## Finding a given Fermi velocity among crystals that contain tellurium

Goal: a Fermi velocity of 2.477 ×10⁵ m/s, within 0.400 ×10⁵ m/s, among 15 crystals that contain tellurium. Method PBE, program Quantum ESPRESSO 7.5, one crystal per run. Known values of mean nearest-neighbour distance from previous calculations, per candidate:

| candidate | structure | mean nearest-neighbour distance (Å) |
|---|---|---|
| Mn2TeSe | P-4m2 | 2.63 |
| ZnCoTeO | R3m | 2.10 |
| RhTe | NiAs type | 2.76 |
| BiTe | rock salt | 3.25 |
| TiCrTe2 | P-3m1 | 2.82 |
| GaTe | rock salt | 2.96 |
| ScTe | rock salt | 2.95 |
| Mn2TeSe | P-6m2 | 2.74 |
| AuSnTeSe | R3m | 2.89 |
| CoTe | NiAs type | 2.63 |
| MnTe | rock salt | 2.88 |
| Mn2TeSe | P3m1 | 2.61 |
| CdSnTeSe | P4/mmm | 3.02 |
| In2TeO | R-3m | 2.70 |
| NiPdTeSe | P3m1 | 2.61 |

Earlier results for crystals that contain tellurium show that a larger mean nearest-neighbour distance mostly goes with a higher Fermi velocity. This guides the choice of candidates here.

GaTe first. Result 11.020 ×10⁵ m/s. Above target. The next candidate, ZnCoTeO, has a smaller mean nearest-neighbour distance of 2.10 Å and returns 2.261 ×10⁵ m/s. This is the crystal sought. Search closed.